Finding the pressure that gives SiC (zinc blende) a target volume per atom

For SiC (zinc blende), we look for the pressure at which the volume per atom comes to 9.90 Å³ within 0.04 Å³. All runs use optB88-vdW and are done in CP2K. Runs can be done at 0, 5, 10 and 15 GPa, but not at any setting in between or beyond.

Our starting point is 0 GPa, which gives 10.46 Å³. Physics helps here: pressure lowers the volume per atom. As the current value is too high, we move to 5 GPa. The result is 10.22 Å³. From a straight line through the two latest results, the target should be reached at about 11.7 GPa. Running at 10 GPa, the nearest option, gives 10.01 Å³. That moved in the right direction without getting there, so we go on to 15 GPa and get 9.82 Å³. The target of 9.90 Å³ sits between the results of two neighbouring settings, 10 GPa and 15 GPa, but neither result is close enough. 15 GPa is the nearer of the two, with 9.82 Å³. Joining the two results with a straight line gives an estimate of about 12.9 GPa.